Among 8 crystals of space group P2_1/c that contain sulfur, the aim is to find one with a density of 4.5 g/cm³, within 0.1 g/cm³. The density is calculated with LDA in VASP 6.6.1, one candidate at a time. The following table gives the known mean atomic mass of each candidate.

```
candidate	mean atomic mass (u)
FeAsS	54.28
TaSN	75.67
PbSnS2	97.51
ZrS2	51.78
SiS2O6	20.91
SrSnS2	67.61
BaSnS2	80.04
HfS2	80.87
```

Among crystals of space group P2_1/c that contain sulfur, the mean atomic mass and the density mostly rise together, according to earlier results. The search uses this relation.

1. For the first candidate, BaSnS2, the density is 4.9 g/cm³.
2. Too high a value calls for a lower mean atomic mass. The candidate TaSN, with 75.67 u, is calculated next and gives 9.6 g/cm³.
3. The rule of thumb fails for TaSN, whose result lies further from the target. Other factors besides the mean atomic mass must play a role. The search proceeds. Since the result is too high, a candidate with a lower mean atomic mass is chosen. SiS2O6 has a mean atomic mass of 20.91 u and gives 3.0 g/cm³.
4. The value falls short of the target, so the search moves to a higher mean atomic mass. The next candidate, ZrS2, has 51.78 u. It yields 4.4 g/cm³.

It meets the target of 4.5 g/cm³ within the tolerance. The search ends after four runs.